Our goal is a volume per atom of 11.75 Å³ for Mg4Si2GeSnN8 (P1), within 0.01 Å³, and the setting we can change is the strain along [100] under uniaxial stress. We find it by running PET-OMAD-S calculations in UPET. The settings available to us are limited to 0, +0.75, +1.5 and +2.25 %, so the search has to stay within these values.

We begin at +2.25 %. This first run gives 11.84 Å³. At this point the result is too high. Here a basic fact helps us: stretching a crystal usually gives it more volume. Following it, we choose +0.75 % for the next run and obtain 11.75 Å³. We have reached 11.75 Å³ within the tolerance, and the search ends here.